The thickness of a hydrogen-capped film with (111) faces at which Ge (diamond) reaches a target band gap

To find the thickness of a hydrogen-capped film with (111) faces for which the band gap of Ge (diamond) is 0.28 eV (within 0.02 eV), I ran a series of PBEsol calculations in GPAW. Only 6.6, 9.8, 13.1 and 16.4 Å can be used as settings.

Starting at 6.6 Å, I obtain 0.68 eV.

First run: an extreme setting, and the value is too high. There is nothing further out in that direction, so the search moves the other way. 9.8 Å gives 0.45 eV.

The change was in the right direction but too small. Going further, to 13.1 Å, gives 0.34 eV.

The last step went in the right direction but not far enough, so I continued to 16.4 Å. It gives 0.27 eV.

The value is within the tolerance, so the search was complete after four runs.

For reference, all of these runs are collected in the following table in the order I made them.

| thickness (Å) | band gap (eV) |
|---|---|
| 6.6 | 0.68 |
| 9.8 | 0.45 |
| 13.1 | 0.34 |
| 16.4 | 0.27 |